The task was to find the share of Se replaced by S that brought the formation energy of PbSe2 (I4/mcm) to -0.450 eV/atom, within 0.007 eV/atom. Each run was an LDA calculation done in SIESTA 5.4.2. We could only run calculations at 0, 25, 50, 75 and 100 %, so we limited the search to these settings.

Our first run was at 25 %. It gave -0.379 eV/atom. Too high. One run did not tell us the direction, so we made a second one at 75 % and got -0.452 eV/atom. This was within the tolerance, so the search stopped here. Between the runs, an interpolation gave about 73.6 % as the setting for exactly -0.450 eV/atom.